The lattice thermal conductivity at 300 K of BaS (rock salt) as the biaxial strain in the (001) plane is varied

Our question concerns BaS (rock salt): what biaxial strain in the (001) plane brings its lattice thermal conductivity at 300 K to 5.3 W/(m K), give or take 0.1 W/(m K)? To find out, we run PET-OMat-S+D3(BJ) calculations in UPET. The calculations in this exercise can only be run at the following settings: 0, +0.8, +1.6 and +2.4 %.

We begin with a run at +0.8 %, which gives 6.3 W/(m K). The value lies above the target. Since one run does not show the direction, we try 0 % next, which gives 7.3 W/(m K). A straight line through the last two runs reaches the target at about +1.60 %. The nearest available setting is +1.6 %, and it gives 5.3 W/(m K). This lies within the tolerance of the target, so the search ends here.